**Finding a crystal with a given substitution energy among palladium-doped crystals**

To find which of 17 palladium-doped crystals reaches a substitution energy of 9.141 eV within 0.300 eV, candidates are calculated in turn with r2SCAN in VASP. The distance to the site's neighbours of each candidate is already known from earlier calculations and is listed in the table below.

```
candidate   crystal structure                      defect  mean distance to neighbours (Å)
Nb                        bcc  Pd-doped, cell of 32 atoms                             2.86
TaNbRu6                P4/mmm  Pd-doped, cell of 32 atoms                             2.76
MnAl2Ni3               P4/mmm  Pd-doped, cell of 24 atoms                             2.56
NbN                   WC type  Pd-doped, cell of 36 atoms                             2.39
AuSb2                    Pa-3  Pd-doped, cell of 24 atoms                             2.72
SrTiO3       cubic perovskite  Pd-doped, cell of 40 atoms                             1.98
Cu2ZnSnSe4                I-4  Pd-doped, cell of 32 atoms                             2.46
PtIr7                    Cmmm  Pd-doped, cell of 32 atoms                             2.74
LiTaO3                    R3c  Pd-doped, cell of 40 atoms                             2.34
CdSe                 wurtzite  Pd-doped, cell of 36 atoms                             2.53
NbCuWMo                 F-43m  Pd-doped, cell of 32 atoms                             2.75
ZnO               zinc blende  Pd-doped, cell of 32 atoms                             2.15
Ni2Ge                P6_3/mmc  Pd-doped, cell of 36 atoms                             2.60
Li2AgSn                 F-43m  Pd-doped, cell of 32 atoms                             2.77
YIr2              cubic Laves  Pd-doped, cell of 24 atoms                             2.70
Co2NiS4                spinel  Pd-doped, cell of 28 atoms                             2.29
ZrAu2                  I4/mmm  Pd-doped, cell of 27 atoms                             2.90
```

The search is guided by a trend seen in earlier results for palladium-doped crystals, where a larger distance to the site's neighbours mostly comes with a lower substitution energy.

The search starts with Pd-doped LiTaO3. Its calculated substitution energy is 5.632 eV.

The value is below the target. The next candidate therefore has a smaller distance to the site's neighbours: Pd-doped SrTiO3, at 1.98 Å, gives 9.149 eV.

This crystal meets the requirement, and the search is complete after two runs.